**A scan over the biaxial strain in the (0001) plane to reach a wanted Fermi velocity for FeCuSe2 (P3m1)**

This search asks which biaxial strain in the (0001) plane gives FeCuSe2 (P3m1) a Fermi velocity of 1.84 ×10⁵ m/s, within 0.01 ×10⁵ m/s. The calculations are done with PBE in GPAW. Runs can be done at -1.5, -0.75, 0, +0.75 and +1.5 %, but not at any setting in between or beyond.

A first calculation at 0 % yields 1.93 ×10⁵ m/s.

We are above the target, and with only one run we cannot say which way to go. Trying −0.75 % gives 2.01 ×10⁵ m/s.

A linear estimate from the last two runs points to about +0.84 %. We use +0.75 %, the nearest setting we can run, and obtain 1.87 ×10⁵ m/s.

The last step went the right way but not far enough, so the next run is at +1.5 %, further on. It gives 1.82 ×10⁵ m/s.

The target of 1.84 ×10⁵ m/s sits between the results of two neighbouring settings, +0.75 % and +1.5 %, but neither result is close enough. +1.5 % is the nearer of the two, with 1.82 ×10⁵ m/s. Joining the two results with a straight line gives an estimate of about +1.20 %.